We want the volume per atom of SrGaSnH (P3m1) to be 22.442 Å³, give or take 0.040 Å³. The setting we change is the strain along [0001] under uniaxial stress. Each run is a PBE+D3 calculation in SIESTA. Pick from 0, +1.5, +3 and +4.5 %. Those are the only settings we can run.

First run: at +4.5 %, we get 22.944 Å³.

The last value was too high. Since stretching a crystal usually gives it more volume, the right move is toward +1.5 %. The result there is 22.433 Å³.

The search ends here, after two runs, since this result meets the target within the tolerance.